Search log for MgGeP2 (I-42d): which strain along [001] under uniaxial stress gives a minimum direct gap of 2.30 eV, with a tolerance of 0.01 eV? Each point is an HSE06 calculation in VASP 6.6.1. Relaxation of the structures was done separately, with r2SCAN, ahead of these runs. We can run at 0, +0.8, +1.6 and +2.4 %, with nothing in between.

A first run is made at 0 % and gives 2.13 eV. Since the opening run already used the extreme setting and fell short, the search can only move one way from here. Running +1.6 % next: 2.25 eV.

Drawing a straight line through the two latest results puts the target at about +2.27 %, so +2.4 % is used as the nearest available setting. Result: 2.31 eV. This meets the tolerance. Search finished.